Locating the share of Au replaced by Ag at which Au (fcc) attains a target bulk modulus

This study identifies, by calculation, the share of Au replaced by Ag required for the bulk modulus of Au (fcc) to equal 90.36 GPa within 2.00 GPa. All runs use PBE as implemented in VASP. The settings considered here are limited to 0, 25, 50, 75 and 100 %.

Starting at 75 %, we obtain 102.49 GPa. The value so far is above the target. To establish the direction of change, a second run is made at 25 %, returning 127.35 GPa.

The last two runs, joined by a straight line, indicate a setting of about 99 %. The nearest available choice is 100 %, returning 91.30 GPa. The target is reproduced within the tolerance, and the search terminates at this point.